Here is how I looked for the pressure that brings the mean nearest-neighbour distance of Y2TeSe2 (I-4m2) to 2.7539 Å, within 0.0040 Å. All runs used PBEsol in VASP. Only 0, 2, 4 and 6 GPa are available as settings for these runs.

The run at 0 GPa came first, with 2.7853 Å. With the current value too high, and given that pressure usually brings the atoms closer together, the sensible next step was 4 GPa. It produced 2.7287 Å. The last two runs, joined by a straight line, point to roughly 2.2 GPa. I used 2 GPa, the closest available, and it gave 2.7549 Å. This lands close enough to the target of 2.7539 Å, and the search ended after three runs.